At which biaxial strain in the (0001) plane does the band gap of BaSrTi2O6 (R3m) reach 2.219 eV, within 0.010 eV? Calculations with RPBE in SIESTA 5.4.2 answer this question. Before these calculations, all structures had been relaxed with PBEsol. At present, runs can be set up at -2, -1, 0, +1 and +2 % only.

The first run, at 0 %, gives 2.088 eV.

This is below the target, and one run does not show which way to go, so a second run is made at +2 %. It gives 2.218 eV. This meets the target: at +2 %, the value is 2.218 eV, after two runs in total.